Runs with PBE in Quantum ESPRESSO search for the biaxial strain in the (110) plane that brings the density of NaCl (rock salt) to 2.055 g/cm³, within 0.005 g/cm³. The available settings are -1.2, 0, +1.2 and +2.4 %, and nothing in between can be run.

Starting at +2.4 % yields 2.026 g/cm³.

So far the result is too low, and stretching a crystal usually lowers its density. That points to 0 %, which gives 2.091 g/cm³.

By a linear estimate, the target lies near +1.3 %. The next run uses the nearest setting, +1.2 %, and returns 2.058 g/cm³.

Here the search ends, since the result is within the tolerance.